The aim is to find the biaxial strain in the (0001) plane at which Ga8As7P (P3m1) has a density of 5.22 g/cm³, within 0.01 g/cm³. The runs were made with PET-MAD-S 1.6+D3(BJ) in UPET 0.3.1. Calculations can be run only at the settings -2.4, -1.6, -0.8 and 0 %, so the answer has to be taken from among these values.

A first run is made at -1.6 %. It gives 5.36 g/cm³. It is known that stretching a crystal usually lowers its density. As the value obtained so far is too high, the search moves to -0.8 %, and the result there is 5.29 g/cm³. A linear estimate from the last two results places the target near 0.00 %, so the next run is at 0 %, the closest setting. It gives 5.22 g/cm³. The target, 5.22 g/cm³, is reached within the tolerance, so the search ends.